At which biaxial strain in the (001) plane does the minimum direct gap of Pb5Te3Se2 (C2/m) reach 0.74 eV, within 0.01 eV? I answer this with HSE06@PBE calculations in GPAW. All calculations start from structures relaxed with another method, PBEsol. Keep in mind that the calculations cover just -1, -0.5, 0, +0.5 and +1 %. Values in between were not computed.

The first calculation is at 0 %. It gives 0.71 eV.

I am below the target and do not yet know in which direction to go. At -1 % I get 0.64 eV.

I fit a straight line to the last two runs and read off about +0.43 %. The run at +0.5 %, the nearest available setting, gives 0.74 eV.

This meets the target of 0.74 eV within the tolerance, and the search stops.